## Which biaxial strain in the (001) plane gives AlRu (CsCl type) the wanted mean nearest-neighbour distance

Using UPET with PET-OMAD-S, runs for AlRu (CsCl type) at different values of biaxial strain in the (001) plane are made until the mean nearest-neighbour distance comes within 0.001 Å of 2.555 Å. Runs can be done at -3, -2, -1 and 0 % only.

Starting point 0 % yields 2.576 Å. Because stretching a crystal usually moves its atoms apart, a value that is too high means stepping toward −2 %. Result: 2.561 Å. Drawing a straight line through the two latest results puts the target at about −2.8 %, so −3 % is used as the nearest available setting. Result: 2.555 Å. Close enough to 2.555 Å. Done after three runs.